## Finding the pressure that gives Si2GeSn3N8 (Cm) a specified minimum direct gap

This problem asks for the pressure that brings the minimum direct gap of Si2GeSn3N8 (Cm) to 2.296 eV, within 0.010 eV. Each run is an evGW0@PBEsol calculation in VASP 6.6.1. Before these calculations, the structures were relaxed with r2SCAN. Runs are possible at 0, 2.5, 5 and 10 GPa, and at no intermediate or other setting.

The first run, at 10 GPa, gives 2.411 eV. The first run, at the extreme setting, gave a value that was too high, which leaves only one direction open. The run at 5 GPa comes next and yields 2.289 eV. This is within the tolerance, and the search ends here. If interpolated between the runs, the setting for exactly 2.296 eV is about 5.29 GPa.